**Dependence of the lattice parameter c of Ta3Al5 (Pmmm) on share of Al replaced by Sn**

The question is at which share of Al replaced by Sn the lattice parameter c of Ta3Al5 (Pmmm) reaches 8.362 Å, within 0.009 Å. Calculations with PET-OMat-S in UPET answer it. Calculations are available only at 0, 5, 10 and 20 %, so the answer must be chosen from these settings.

The search begins at 0 % with a value of 8.292 Å.

A value below the target at the extreme first setting leaves only the settings on one side. Of these, 10 % comes next and yields 8.364 Å.

The target of 8.362 Å is thereby reached within the tolerance, after two runs in total.